Volume per atom across crystals that contain oxygen: search for a target value

The task was to identify, among 13 crystals that contain oxygen, a crystal with a volume per atom of 24.3 Å³ ± 0.3 Å³. I calculated candidates one by one using PBEsol in VASP.

For every candidate, the mean atomic mass was known beforehand. It is listed below.

```
candidate            mean atomic mass (u)
Zn2AlGa2InO8 (C2/m)                    39
Hf2WSiO8 (I-4m2)                       58
Mg2HfGeO6 (Cm)                         40
W2SiGeO8 (Pmmm)                        50
La2TiZnO6 (P4/mmm)                     49
RbYSn2O6 (I-42m)                       51
NbCoO4 (C2/m)                          36
Sn5Se4O (I4/mmm)                       93
LiNiO2 (C2/m)                          24
NaScZr2O6 (Pmm2)                       35
WSiO4 (Pnna)                           46
BaPbO3 (P6_3/mmc)                      79
CdCu4O5 (Cm)                           45
```

Among crystals that contain oxygen, earlier results indicate that a higher mean atomic mass usually comes with a larger volume per atom. This tells me which candidate to try.

I started with La2TiZnO6 and obtained 12.0 Å³. The result is below the target. Next came Sn5Se4O, with a higher mean atomic mass of 93 u, which gave 24.4 Å³. That matches the target of 24.3 Å³ within the tolerance, so this is the crystal I was after.